I need the share of I replaced by Cl at which BiSeI (Pnma) has a formation energy of -0.5625 eV/atom, with a tolerance of 0.0100 eV/atom. To find it I ran r2SCAN calculations in VASP at several settings. Runs are available only at 0, 25, 50, 75 and 100 %.

A first calculation at 50 % yields -0.6485 eV/atom. The result lies below the target. To see which way the value moves, I made a second run at 100 %. It comes out at -0.7626 eV/atom.

That step went the wrong way, so I switched to 0 % on the other side. It gives -0.5603 eV/atom. That is within tolerance, so I stopped there. An interpolation between the runs puts the exact value of -0.5625 eV/atom at about 1.2 %.